**Searching among crystals of space group F-43m for a crystal with a chosen formation energy**

Calculations at the PBE level in the unnamed plane-wave code are used here to find, one by one, which of 11 crystals of space group F-43m has a formation energy of −0.6247 eV/atom, within 0.1000 eV/atom.

Listed here is mean nearest-neighbour distance for the candidates, as found in earlier calculations.

```
candidate   mean nearest-neighbour distance (Å)
NiCu2Ag                                  2.5771
BaSrTiRuO6                               2.1507
NiAgAu2                                  2.7649
LiMn4CuS8                                2.3033
NiCu2Sn                                  2.6284
BaLiPrTeO6                               2.1337
HfSiO4                                   1.6843
TaTeS                                    2.5956
LiTiPbH6                                 1.9328
CsLiWO4                                  2.0594
TiSiO4                                   1.6616
```

Earlier results for crystals of space group F-43m show that those with a larger mean nearest-neighbour distance mostly have a higher formation energy. This guides the choice among the candidates. The search begins with NiCu2Sn, which gives −0.0302 eV/atom. Since the result is too high, NiCu2Ag is chosen next for its smaller mean nearest-neighbour distance of 2.5771 Å, and it gives 0.1720 eV/atom. That is further from the target than before, so the mean nearest-neighbour distance of NiCu2Ag did not predict it well. The search continues. Since the result is above the target, LiMn4CuS8 is chosen next for its smaller mean nearest-neighbour distance of 2.3033 Å. Its result is −0.6765 eV/atom. Being within the tolerance, this crystal concludes the search.